# Tuning the density of YB2 (P6/mmm) by strain along [11-20] under uniaxial stress

We want the strain along [11-20] under uniaxial stress at which YB2 (P6/mmm) has a density of 5.211 g/cm³, to within 0.005 g/cm³. To find it we run PBEsol in the unnamed plane-wave code at several settings. Runs are possible only at -1, 0, +1 and +2 %.

We start at 0 % and get 5.173 g/cm³.

The value so far is too low. Since stretching a crystal usually lowers its density, the next setting to try is -1 %, which gives 5.210 g/cm³. The result lies within the tolerance, and we stop the search at this point.